The question is at which strain along [010] under uniaxial stress the volume per atom of W3MoSe8 (Pmm2) reaches 20.123 Å³, within 0.050 Å³. Calculations with PBE+D3(BJ) in VASP 6.6.1 answer it. No runs can be made at settings other than -3, -1.5, 0, +1.5 and +3 %.

Run 1: 0 %. Result: 19.840 Å³. The current value is too low. It is known that stretching a crystal usually gives it more volume. The next setting is chosen on that basis. The run uses +3 %. It gives 20.384 Å³. Drawing a straight line through the last two runs puts the target at about +1.6 %. The run is made at +1.5 %, as close as possible. It gives 20.109 Å³. The tolerance is met. The search concludes with three runs in total.